The target is a Fermi velocity of 8.380 ×10⁵ m/s, with a tolerance of 0.100 ×10⁵ m/s. There are 9 crystals with the rock-salt structure to choose from. We calculate them one at a time, with LDA in CP2K.

For each candidate, the mean nearest-neighbour distance has been calculated before. These values are collected below.

```
candidate  mean nearest-neighbour distance (Å)
AlSb                                      2.83
YS                                        2.70
NiSb                                      2.58
GaAs                                      2.64
InSe                                      2.88
CuSe                                      2.51
ScS                                       2.55
GeAs                                      2.65
BiI                                       3.30
```

Earlier work on crystals with the rock-salt structure gives us a hint. If the mean nearest-neighbour distance is larger, the Fermi velocity is mostly higher as well. We follow this hint when choosing.

Let us begin with YS. Its Fermi velocity is 9.549 ×10⁵ m/s. The result is above what we want. We turn to ScS, which has a smaller mean nearest-neighbour distance of 2.55 Å. Its calculation gives 7.830 ×10⁵ m/s. A linear estimate from the last two results places the target near a mean nearest-neighbour distance of 2.60 Å. The closest remaining candidate is NiSb, at 2.58 Å, giving 8.926 ×10⁵ m/s. After three runs, the search has not found the crystal it was looking for. The search rule and the results so far both point to a mean nearest-neighbour distance between 2.55 Å and 2.58 Å. We checked the remaining candidates against this range. None of them falls inside it. For comparison, the closest result was 8.926 ×10⁵ m/s, for NiSb.